This search uses PBEsol in Quantum ESPRESSO 7.5 to calculate the maximum zone-centre phonon frequency without LO shift of 12 crystals of space group I-4m2, one at a time, until one comes to 197.64 cm⁻¹ within 30.00 cm⁻¹.

From previous calculations, the bulk modulus of every candidate is known. The table lists them.

| candidate | bulk modulus (GPa) |
|---|---|
| ZrSi2SnO8 | 209 |
| Zn3SeS2 | 76 |
| AlIn4P5 | 71 |
| B3PN2 | 275 |
| Ga2InSbAs2 | 58 |
| CdHg4Te5 | 42 |
| Zn2HgTe2Se | 52 |
| Cd2HgTe2Se | 45 |
| MgZn2Se3 | 59 |
| Al2BSb2As | 72 |
| Mg3Se2S | 51 |
| In5As2P3 | 62 |

Previous results for crystals of space group I-4m2 point to a simple pattern. Where the bulk modulus is higher, the maximum zone-centre phonon frequency without LO shift is mostly higher as well, and the search follows that.

We start with Zn3SeS2. Its maximum zone-centre phonon frequency without LO shift comes out at 320.70 cm⁻¹. The result is above the target. Moving to a lower bulk modulus, we try CdHg4Te5 (42 GPa), which gives 147.40 cm⁻¹. Joining the last two results with a straight line suggests a bulk modulus near 52 GPa. Among those left, Zn2HgTe2Se is nearest with 52 GPa. It comes out at 189.36 cm⁻¹. This crystal meets the target, so the search is done.